Finding the shear strain between [0001] and [11-20] that gives Cd (hcp) a chosen Fermi velocity

The aim is a Fermi velocity of 13.89 ×10⁵ m/s for Cd (hcp), within 0.02 ×10⁵ m/s, and the setting to vary is the shear strain between [0001] and [11-20]. Each run is an r2SCAN calculation in the unnamed plane-wave code. Runs are possible at 0, +1.5, +3 and +4.5 %, and at no other settings.

My first calculation is at 0 %. It gives 13.96 ×10⁵ m/s.

My first run used a setting at one end of the range, and the value came out too high. That leaves settings on one side only, so I try +1.5 % next, which gives 13.90 ×10⁵ m/s.

This is close enough to the target of 13.89 ×10⁵ m/s, and the search ends after two runs.